Finding a crystal with a chosen Debye temperature among crystals that contain magnesium

This section records a search among 11 crystals that contain magnesium for one with a Debye temperature of 382 K, with a tolerance of 5 K. Candidates are calculated one after another with PBEsol using SIESTA 5.4.2.

Known values of mean atomic mass for the candidates are as follows.

<table>
<tr><th>candidate</th><th>structure</th><th>mean atomic mass (u)</th></tr>
<tr><td>Mg2TeS</td><td>P4/mmm</td><td>52</td></tr>
<tr><td>Mg2SiSnAs4</td><td>I-4</td><td>62</td></tr>
<tr><td>MgTe</td><td>rock salt</td><td>76</td></tr>
<tr><td>MgCdO2</td><td>P4/mmm</td><td>42</td></tr>
<tr><td>LiMg2AlSe4</td><td>I-42m</td><td>50</td></tr>
<tr><td>Mg6SiTe2C</td><td>Fm-3m</td><td>44</td></tr>
<tr><td>Li2MgBi</td><td>P4/mmm</td><td>62</td></tr>
<tr><td>Li4Mg4Bi3As</td><td>P-43m</td><td>69</td></tr>
<tr><td>MgSnTe2</td><td>P4/mmm</td><td>100</td></tr>
<tr><td>MgSnS2</td><td>P4/mmm</td><td>52</td></tr>
<tr><td>MgSnSe2</td><td>P4/mmm</td><td>75</td></tr>
</table>

Among crystals that contain magnesium, a higher mean atomic mass has mostly gone with a lower Debye temperature in earlier results, and the choice of candidates is guided by this. The search starts with MgTe, which gives 296 K. This is too low, so the next candidate has a lower mean atomic mass: Mg2SiSnAs4, with 62 u. It gives 275 K. The result for Mg2SiSnAs4 moved away from the target, against the rule of thumb, so mean atomic mass is not all that counts. The search continues. Since the result falls short of the target, MgCdO2 is chosen next for its lower mean atomic mass of 42 u. Its value is 506 K. The value is too high. A crystal with a higher mean atomic mass is taken next, Mg2TeS (52 u), and gives 381 K. The crystal sought has therefore been found, after four runs.